### Density among crystals of space group P3m1

Target: density of 5.8 g/cm³, tolerance 0.2 g/cm³, among 13 crystals of space group P3m1. Density is computed per candidate, using LDA in GPAW.

Mean atomic mass is already known for all candidates:

| candidate | mean atomic mass (u) |
|---|---|
| Ti2Se3S | 60.78 |
| AlIn2P3 | 58.26 |
| NbMoTeSe3 | 92.23 |
| Hg2PCl | 116.90 |
| AlTlAsP | 84.31 |
| NaBSe2 | 47.94 |
| AlGa2InSb4 | 96.04 |
| InAgAu2 | 154.16 |
| Ti3Mo3C2N4 | 42.63 |
| TaSiC2 | 58.26 |
| MgZnSeS | 50.18 |
| W3MoSe7S | 102.69 |
| SiGe5C2 | 51.91 |

Guide for the selection: in earlier results for crystals of space group P3m1, mean atomic masses and densities mostly rise together. Starting point NaBSe2, result 4.0 g/cm³. The result is below target, so Ti2Se3S, with a higher mean atomic mass of 60.78 u, is next. It gives 5.3 g/cm³. This lies below the target. A crystal with a higher mean atomic mass is tried next: AlTlAsP, at 84.31 u. The result is 5.8 g/cm³. This crystal meets the target within tolerance. The search stops here.